# Strain along [11-20] under uniaxial stress as a route to a target minimum direct gap in W3MoSe6S2 (P3m1)

Calculations with GFN1-xTB in tblite are used to find the strain along [11-20] under uniaxial stress at which W3MoSe6S2 (P3m1) has a minimum direct gap of 1.301 eV. A deviation of up to 0.020 eV is accepted. Runs can only be done at -2.4, -1.2, 0, +1.2 and +2.4 %.

The search starts at 0 %. The result is 1.457 eV.
That is too high. One run does not show which way to go, so a second run is made at -1.2 %. It gives 1.539 eV.
A linear estimate from the last two runs points to about +2.3 %. The closest setting on offer is +2.4 %. It gives 1.299 eV.
This is within the tolerance, and the search ends after three runs.